Calculations with PBEsol in GPAW are used to locate the thickness of a hydrogen-capped film with (110) faces at which the electron affinity of SnC (zinc blende) reaches 2.477 eV to within 0.010 eV. Runs are limited to 5.3, 7.1, 8.9 and 10.7 Å, and no intermediate settings are available.

The initial calculation at 10.7 Å yields 2.801 eV.

At the extreme setting used first, the value was too high. Settings on one side are therefore the only ones left, and 7.1 Å was tried next. It gave 2.471 eV.

The result is within the tolerance of the target value, so no further runs are needed.